At which biaxial strain in its plane does the effective hole mass of InSiTe3 (single layer) reach 0.240 mₑ, within 0.006 mₑ? Calculations with PBEsol in GPAW 26.7.0 answer this. The choice of setting is restricted to -3, 0, +1.5 and +3 %.

The search begins at 0 %, giving 0.298 mₑ. The result exceeds the target, and one run cannot show the way, so a run at +1.5 % follows. It yields 0.322 mₑ. The last two runs, joined by a straight line, reach the target at about -3.6 %. The run at -3 %, the nearest setting, yields 0.237 mₑ. At -3 %, 0.237 mₑ meets the target of 0.240 mₑ, after three runs.